The search covers 10 films with (010) faces that contain platinum, looking for a work function of 3.628 eV give or take 0.030 eV. Each candidate is calculated in turn, with PBEsol in the unnamed plane-wave code.

The mean nearest-neighbour distance of every candidate is already known from earlier calculations. The values are these.

```
candidate              crystal structure                     film  mean nearest-neighbour distance (Å)
PtIrSiGe(010)                     Pmc2_1                   12.2 Å                                2.411
CaGaPt(010)                         Pnma                    8.8 Å                                2.647
PtSi(010)                           Pnma                    7.2 Å                                2.370
Pt2SiGe(010)                      P2_1/m                    7.3 Å                                2.395
CoCu5Pt(010)                          Cm                    6.5 Å                                2.430
Co2NiPtSi4(010)                        –  12 Å, Ni at the surface                                2.267
La3Sc2Pt10Si5Ge5(010)                  –  11 Å, Sc at the surface                                2.537
Sc4Hf2Pt9Si6(010)                      –  13 Å, Hf at the surface                                2.532
Ni3Pd2PtSi3(010)                    Amm2                   21.0 Å                                2.335
Pd2PtP(010)                            –   7 Å, Pt at the surface                                2.242
```

Earlier results for films with (010) faces that contain platinum show that those with a larger mean nearest-neighbour distance mostly have a smaller work function. This guides the choice here, though the rule is drawn from films with (010) faces that contain platinum only. La3Sc2Pt10Si5Ge5(010) is calculated first and gives 4.539 eV. Since the value is too high, CaGaPt(010) is chosen for its larger mean nearest-neighbour distance of 2.647 Å. Its result is 3.617 eV. The answer is CaGaPt(010), at 3.617 eV. Two runs were needed.